# Finding the biaxial strain in the (001) plane that gives SrS (rock salt) a wanted minimum direct gap

At which biaxial strain in the (001) plane does the minimum direct gap of SrS (rock salt) reach 2.905 eV, within 0.006 eV? We answer this with PBE+D3(BJ) calculations in CP2K 2026.2. Only the settings -1.5, -0.75, 0, +0.75 and +1.5 % are available for runs.

A first run at −1.5 % gives 2.805 eV.

The first result, taken at an end of the range, was too low. That leaves settings on one side only, so we go on with −0.75 %, which yields 2.848 eV.

A straight line through the last two runs reaches the target at about +0.24 %. The nearest available setting is 0 %, which gives 2.889 eV.

Right direction, but not far enough. The next run, at +0.75 %, gives 2.905 eV.

This meets the target within the tolerance, and the search ends.